The question is which of 8 crystals of three elements has a band gap of 1.42 eV, within 0.10 eV. The band gap is calculated for one candidate at a time with PBEsol in GPAW. The table below lists the formation energy for each candidate, taken from earlier calculations.

| candidate | structure | formation energy (eV/atom) |
|---|---|---|
| Y2Ti2O7 | Fd-3m | -3.4279 |
| Li3PS4 | Pmn2_1 | -0.9522 |
| AlIn2As3 | P-3m1 | -0.1068 |
| FeBiCl | Pmn2_1 | -0.0988 |
| InAlN2 | I-42d | -0.7016 |
| LuYO3 | P6_3/mmc | -3.5589 |
| Cd2AsCl | P3m1 | -0.3311 |
| Ca4TeSe3 | Pm-3m | -1.9050 |

For crystals of three elements, earlier results show that the band gap is mostly smaller where the formation energy is higher, so the search follows that trend.

The first candidate is Ca4TeSe3, and its band gap comes out at 1.73 eV. As the result lies above the target, the search continues with Li3PS4, where the formation energy is higher at -0.9522 eV/atom, and obtains 2.67 eV. For Li3PS4 the value went the wrong way despite the rule of thumb, which shows that the formation energy alone does not decide the outcome. Even so, the search goes on. As the result lies above the target, the search continues with AlIn2As3, where the formation energy is higher at -0.1068 eV/atom, and obtains 0.00 eV. Drawing a straight line through the two most recent results suggests a formation energy near -0.5564 eV/atom, so the next candidate is InAlN2, with -0.7016 eV/atom, which yields 1.36 eV. That matches the target of 1.42 eV, and the search ends after four runs.